# The volume per atom of crystals that contain hafnium: a search for a set value

The task is to find a crystal with a volume per atom of 13.938 Å³, within 0.300 Å³. There are 15 crystals that contain hafnium to choose from. We calculate them one by one with PBEsol in VASP 6.6.1.

Each candidate's mean atomic mass is known in advance. It is listed below.

| candidate | structure | mean atomic mass (u) |
|---|---|---|
| Hf2TaC3 | Immm | 95.7 |
| CaHfFe4 | F-43m | 73.7 |
| ZrHfSi2 | Pm | 81.5 |
| HfTi2MoO8 | Cmmm | 41.5 |
| ZrHf2SiO8 | Pmm2 | 50.4 |
| Hf3SnO8 | I2_12_12_1 | 65.2 |
| Hf2Al3C4 | P6_3/mmc | 54.0 |
| HfTiVN3 | I4mm | 53.2 |
| MgHf2B6 | R-3m | 49.6 |
| ZrHfCo4Si4 | C2/m | 61.8 |
| HfTaCN | R3m | 96.4 |
| Sc2HfNbAg4 | Pmm2 | 99.1 |
| Hf4TaNb2VN8 | Fmm2 | 77.7 |
| Hf3TaC4 | P-43m | 95.6 |
| Sr2HfTiO6 | P4mm | 49.8 |

Earlier results hold a useful hint for crystals that contain hafnium. Those with a higher mean atomic mass tend to have a larger volume per atom. So the mean atomic mass guides the search.

1. The search begins with Hf2Al3C4, which gives 11.604 Å³.
2. The value is below the target. Next comes CaHfFe4, whose mean atomic mass is higher at 73.7 u. The result is 13.999 Å³.

So this is the crystal we were looking for.